Using r2SCAN in VASP 6.6.1, we searched for the biaxial strain in the (0001) plane at which the in-plane stress of AlBiO3 (R3m) equalled 4.533 GPa within 1.000 GPa. Only -2.4, -1.2, +1.2 and +2.4 % were open to calculation, so the answer had to be chosen from among these values.

A first run was made at −1.2 %. It gave −5.000 GPa. The result so far was too low. Since more stretching needs more tensile stress, the next run used +2.4 %, which gave 8.502 GPa. According to a straight line through the two latest points, the target lay near +1.3 %. A run at +1.2 %, as close to this as possible, gave 4.473 GPa. With the result inside the tolerance around the target of 4.533 GPa, the search finished after three runs.